**Finding a suitable effective hole mass among crystals of four elements**

The question addressed here is which of 9 crystals of four elements reaches an effective hole mass of 1.675 mₑ, allowing a deviation of 0.050 mₑ. Candidates were calculated singly with PBEsol in SIESTA 5.4.2. All calculations start from structures relaxed with PBE.

The table below gives, for each candidate, the minimum direct gap obtained in earlier calculations.

```
candidate         minimum direct gap (eV)
Zn4CdSeS4 (R3m)                     0.727
ScAl2InO6 (R3)                      3.375
Zn2Ga2CdO6 (R3m)                    0.416
KZr2BiO6 (Amm2)                     3.696
YScInN3 (Imm2)                      1.442
KScZr2O6 (Amm2)                     3.633
Al3Ga3In2N8 (Pm)                    1.043
ScAl2BiO6 (R3)                      2.809
MgCdSn2O6 (R3)                      1.549
```

The selection is guided by earlier results for crystals of four elements: in these, a larger minimum direct gap mostly goes with a larger effective hole mass.

The search begins with KZr2BiO6, which gives 1.786 mₑ. As the result exceeds the target, the search moves to a smaller minimum direct gap. The next candidate, ScAl2InO6 (3.375 eV), yields 1.706 mₑ. This crystal meets the target within the tolerance and is the one sought.